## Searching crystals of space group P3m1 for a given effective hole mass

The aim is to find, among 11 crystals of space group P3m1, a crystal whose effective hole mass is 0.324 mₑ to within 0.020 mₑ. Candidates were calculated one after another using SCAN in GPAW. Earlier calculations provide the minimum direct gap for every candidate, as given in the following table.

| candidate | minimum direct gap (eV) |
|---|---|
| ScBN2 | 2.48 |
| AlBN2 | 5.64 |
| Cd2TeS | 0.39 |
| Zn2Cd2SeS3 | 1.58 |
| Si3Ge | 1.02 |
| GaBP2 | 1.32 |
| GaBN2 | 3.59 |
| Zn2TeS | 0.69 |
| Zn2Be2SeS3 | 2.79 |
| AlGa2AsP2 | 1.87 |
| Zn2TeSe | 0.95 |

Among crystals of space group P3m1, a larger minimum direct gap has in earlier results mostly gone together with a larger effective hole mass, and the search makes use of this.

For ScBN2, the first candidate, the calculated effective hole mass is 1.171 mₑ. The next candidate is Cd2TeS, selected for its smaller minimum direct gap of 0.39 eV, since the previous value was too high. Its result is 0.219 mₑ. Linear estimate from the last two points: target at a minimum direct gap of about 0.62 eV. Closest remaining candidate: Zn2TeS, at 0.69 eV. Result: 0.280 mₑ. To raise the result, a candidate with a larger minimum direct gap is needed. Zn2TeSe, at 0.95 eV, gives 0.259 mₑ. Contrary to the rule of thumb, the result for Zn2TeSe moved away from the target, so the minimum direct gap is evidently not the only factor. The search continues. As the result falls short of the target, the search moves to a larger minimum direct gap. The next candidate, GaBP2 (1.32 eV), yields 0.321 mₑ. This is the crystal that was looked for, and the search concludes after five runs.